Which of 9 crystals of space group P4/mmm has an elastic constant C13 of 12.0 GPa, within 2.0 GPa? Runs with PBE+D3 in CP2K 2026.2 test one candidate at a time.

For each candidate, earlier calculations provide the formation energy. These values are listed below.

| candidate | formation energy (eV/atom) |
|---|---|
| Rb2IBr | -1.9152 |
| K2IBr | -1.8678 |
| K4HI3 | -1.2980 |
| NaLaPI | -1.3850 |
| Cs2IBr | -1.9757 |
| GaAlN2 | -0.7147 |
| GaAlAs2 | -0.1539 |
| BaLi4Se2I2 | -1.4455 |
| LiAgBrCl | -1.1577 |

For crystals of space group P4/mmm, earlier results link formation energy and elastic constant C13. A higher formation energy mostly comes with a higher elastic constant C13. The choice below follows this.

First candidate: K2IBr. Its elastic constant C13 comes out at 3.2 GPa. Too low. So the next candidate has a higher formation energy. This is NaLaPI, at -1.3850 eV/atom. Result: 11.1 GPa. This crystal meets the target. The search is complete.